Adjusting pressure to set the shortest interatomic distance of RuO2 (rutile)

Target: shortest interatomic distance of RuO2 (rutile) equal to 1.792 Å, tolerance 0.008 Å. Variable: pressure. Method: PBE. Program: the unnamed code. Runs are available only at the following settings: -2, -1, 0, 3, 7, 15, 30, 50, 75 and 100 GPa.

At 0 GPa, the calculated value is 1.955 Å. The current result is too high. It is known that pressure usually brings the atoms closer together. Accordingly, 7 GPa is chosen next. Result: 1.935 Å. A straight line through the two most recent results crosses the target at approximately 57.0 GPa. Calculated at 50 GPa: 1.854 Å. From a linear estimate the target lies at about 82.9 GPa. At 75 GPa, the nearest available setting, the value is 1.822 Å. The last two results, joined by a straight line, put the target near 98.4 GPa. The run is made at 100 GPa, the closest available setting, and gives 1.797 Å. The tolerance is met. No further runs are made.